Finding the biaxial strain in the (001) plane at which SrCaRu2O6 (I-42m) reaches a set mean nearest-neighbour distance

Question: at which biaxial strain in the (001) plane does the mean nearest-neighbour distance of SrCaRu2O6 (I-42m) reach 2.060 Å, within 0.001 Å? I answer it with PBEsol calculations in Quantum ESPRESSO. I can only run the calculations at -2.4, -1.6, -0.8 and 0 %.

I start at 0 %, which gives 2.065 Å. The value so far is too high. Since stretching a crystal usually moves its atoms apart, I moved to -1.6 %, which gives 2.054 Å. Taking the last two points as a straight line puts the target at roughly -0.73 %, so I go to -0.8 %, the nearest setting. It gives 2.060 Å. The result matches the target of 2.060 Å closely enough, so I end the search.